## The biaxial strain in the (0001) plane at which HfV5CN5 (P3m1) reaches the wanted density

We looked for the biaxial strain in the (0001) plane that brings the density of HfV5CN5 (P3m1) to 7.415 g/cm³, with a tolerance of 0.020 g/cm³, using MACE-MPA-0 in MACE. The calculations could be done at -3.6, -2.4, -1.2 and 0 % only.

At -3.6 %, the result is 7.737 g/cm³.
Since stretching a crystal usually lowers its density and our value was too high, it made sense to try -1.2 % next. That run gave 7.523 g/cm³.
The linear estimate from the last two runs is about 0.0 %. We used 0 %, the nearest available setting, which gives 7.423 g/cm³.
We stopped here, since this result is within the tolerance. In total the search took three runs.

The table that follows gives each of these runs in the order they were performed.

```
strain (%)  density (g/cm³)
-3.6                  7.737
-1.2                  7.523
0                     7.423
```